## Pressure and the effective hole mass of H3C4S2NO (P-1)

This section determines, by HSEsol calculations in the unnamed plane-wave code, the pressure for which the effective hole mass of H3C4S2NO (P-1) is 0.66 mₑ, within 0.02 mₑ. The crystal structures were relaxed beforehand with HSE06+D3, a different method from the one used for these values. The setting can take only the values 0, 1.5, 3 and 6 GPa, and no others are available for calculation.

A first calculation at 0 GPa gives a value of 0.86 mₑ. At the limit of the range the value obtained was higher than required. The search therefore moves inward to 1.5 GPa, for which the calculation gives 0.65 mₑ. This result lies within the tolerance, and the search ended. By interpolation between the calculated points, the setting for exactly 0.66 mₑ is about 1.43 GPa.